Of 10 films that contain oxygen, I want the one whose ionisation energy is 5.126 eV, within 0.100 eV. Calculations with PBE+D4 in VASP 6.6.1 are done for one candidate at a time. The crystal structures had been relaxed with PBEsol before these calculations.

Below, the candidates are listed with their band gap, taken from earlier calculations.

```
candidate,crystal structure,film,band gap (eV)
In2O3(110),C2/m,12.7 Å,0.99
GaInO3(0001),R-3,14.1 Å,1.79
Al2O3(100),C2/m,11.5 Å,4.43
K3Ca3Se2C3O7F3(11-20),–,"8 Å, Se at the surface",2.80
SiO2(0001),P3_221,7.3 Å,3.65
CaSO4(110),F-43m,12.0 Å,4.79
CO2(001),P4_12_12,4.2 Å,5.38
Na2LiN3O6(010),Imm2,10.3 Å,2.39
Bi2TeO2(101),I4/mmm,7.6 Å,0.98
Si2N2O(110),Cmc2_1,18.8 Å,3.76
```

The choice is guided by earlier results for films that contain oxygen. In these, crystals with a larger band gap mostly also have a higher ionisation energy.

1. The calculation for Si2N2O(110), the first candidate, gives 6.705 eV.
2. The result is above the target. I turn to a crystal with a smaller band gap, Na2LiN3O6(010) (2.39 eV), which gives 5.173 eV.

So this is the crystal that fits the target of 5.126 eV. The search ends after two runs.